We look for the strain along [111] under uniaxial stress that brings the minimum direct gap of Li2O (antifluorite) to 7.756 eV (tolerance 0.020 eV), using G0W0@PBE in VASP 6.6.1. The crystal structures come from an earlier relaxation with PBEsol. Runs are possible only at 0, +1.5, +3 and +4.5 %.

At 0 %, the first result is 7.848 eV. The first run uses the setting at one end of the range and gives a value that is too high. Only settings on one side remain, so +3 % comes next. It gives 7.633 eV. The last two runs, joined by a straight line, point to about +1.3 %. The next run, at +1.5 %, the nearest available setting, gives 7.748 eV. That is within the tolerance. The search ends after three runs.